The aim is a crystal with a band gap of 1.551 eV, within 0.070 eV, chosen from 10 films that contain cadmium. Candidates are calculated one by one with PBE in VASP.

From earlier calculations I already know the mean nearest-neighbour distance of each candidate:

<table>
<tr><th>candidate</th><th>crystal structure</th><th>film</th><th>mean nearest-neighbour distance (Å)</th></tr>
<tr><td>CdAg2(010)</td><td>Immm</td><td>8.3 Å</td><td>2.94</td></tr>
<tr><td>CdMoSnO6(11-20)</td><td>P312</td><td>8.0 Å</td><td>1.93</td></tr>
<tr><td>MnCdTe2(11-20)</td><td>P-3m1</td><td>4.2 Å</td><td>2.88</td></tr>
<tr><td>Zn4CdTe4S(100)</td><td>Imm2</td><td>4.3 Å</td><td>2.50</td></tr>
<tr><td>Cd3TeSeS(010)</td><td>Cm</td><td>6.6 Å</td><td>2.60</td></tr>
<tr><td>Zn2CdSe3(010)</td><td>Imm2</td><td>6.2 Å</td><td>2.48</td></tr>
<tr><td>Cd3Te2S(10-10)</td><td>–</td><td>12 Å, S at the surface</td><td>2.68</td></tr>
<tr><td>In2Cd3Ag3(111)</td><td>–</td><td>10 Å, Cd at the surface</td><td>2.99</td></tr>
<tr><td>Mg2CdO3(010)</td><td>Immm</td><td>9.0 Å</td><td>2.16</td></tr>
<tr><td>LiCdAs(110)</td><td>half-Heusler</td><td>8.9 Å</td><td>2.69</td></tr>
</table>

Earlier results tell me that, for films that contain cadmium, the band gap mostly goes down when the mean nearest-neighbour distance goes up. This guides which candidate I try next.

To begin, I calculate MnCdTe2(11-20) and obtain a band gap of 0.460 eV. Since the value lies below the target, I choose a crystal with a smaller mean nearest-neighbour distance. This is Zn2CdSe3(010) (2.48 Å), which gives 1.687 eV. Drawing a straight line through the two latest points, I expect the target at a mean nearest-neighbour distance of about 2.52 Å. I take Zn4CdTe4S(100), at 2.50 Å, the nearest one left, and obtain 2.289 eV. The result for Zn4CdTe4S(100) moved away from the target, against the rule of thumb, so the mean nearest-neighbour distance is not all that matters. I carry on with the search. Since the value lies above the target, I choose a crystal with a larger mean nearest-neighbour distance. This is LiCdAs(110) (2.69 Å), which gives 0.528 eV. From a linear estimate based on the last two results, the target should lie near a mean nearest-neighbour distance of 2.58 Å. The closest remaining candidate is Cd3TeSeS(010) (2.60 Å). It gives 1.533 eV. That is within the tolerance, so this is the crystal I was looking for.